Using LDA in VASP 6.6.1, the elastic constant C12 is calculated for one candidate after another, in order to find which of 12 crystals of two elements reaches 72 GPa within 8 GPa. For each candidate, the volume per atom has already been calculated. The values are as follows.

```
candidate             volume per atom (Å³)
Ag2S (Pn-3m)                        24.292
SrTe (rock salt)                    34.959
Al3W2 (I4/mmm)                      14.952
SiGe (P3m1)                         20.930
Ag2Te (antifluorite)                22.948
TiGe (rock salt)                    16.358
Fe4P (Pm-3m)                        12.780
TaN (P-62m)                         11.083
CoCu2 (fluorite)                    12.734
AlP (zinc blende)                   20.158
RhW (WC type)                       14.265
InP (wurtzite)                      24.781
```

The choice is guided by earlier results for crystals of two elements: where the volume per atom is larger, the elastic constant C12 mostly takes a smaller value.

1. The first candidate is CoCu2, whose elastic constant C12 comes out as 147 GPa.
2. Since the value is too high, a candidate with a larger volume per atom is chosen, namely AlP (20.158 Å³). The calculation gives 69 GPa.

As this agrees with the target value of 72 GPa within the tolerance, this crystal is the one sought.